The aim of this numerical experiment is to find the biaxial strain in the (001) plane at which the mean nearest-neighbour distance of Mg5Cd2O7 (C2/m) reaches 2.094 Å, within 0.002 Å, using PBEsol calculations in the unnamed code. Runs are available at -3, -2, -1 and 0 % and at no other setting.

A first calculation at -3 % gives a value of 2.063 Å.

As the current result is too low and stretching a crystal usually moves its atoms apart, the search continues on the side this indicates, with -2 %. That run gives 2.074 Å.

The linear estimate from the last two runs places the target at roughly -0.2 %, so the next run is made at 0 %, the nearest setting available. It gives 2.095 Å.

This lies within the tolerance around the target of 2.094 Å, so the search ends here after three runs.